**Finding the pressure that gives CaCu2O2 (I4_1/amd) a chosen band gap**

The question is at which pressure the band gap of CaCu2O2 (I4_1/amd) reaches 1.349 eV. A tolerance of 0.030 eV is allowed. Calculations with PBE in VASP 6.6.1 answer it. The search is limited to the settings 0, 5, 10, 15 and 20 GPa.

The search begins at 10 GPa. This gives 1.217 eV.

The result falls short of the target. We need a second point to see the trend. At 5 GPa, the value is 1.367 eV.

This is close enough. The search is complete after two runs.

An interpolation between the runs puts exactly 1.349 eV at about 5.60 GPa.